So, for AlBN2 (P3m1): which biaxial strain in the (0001) plane brings its static permittivity to 9.8, to within 0.1? We'll work it out with PBE, using Quantum ESPRESSO. Keep in mind that the choices are -3.6, -2.4, -1.2 and 0 %. We can't do a run at any other setting.

We start at -1.2 % and get 10.2. That's too high, and from one run we can't tell which way to go, so we try -3.6 %. It gives 9.5. A straight line through the last two runs hits the target at about -2.6 %. The nearest setting we can use is -2.4 %, which gives 9.8. So we're within the tolerance, and that ends the search.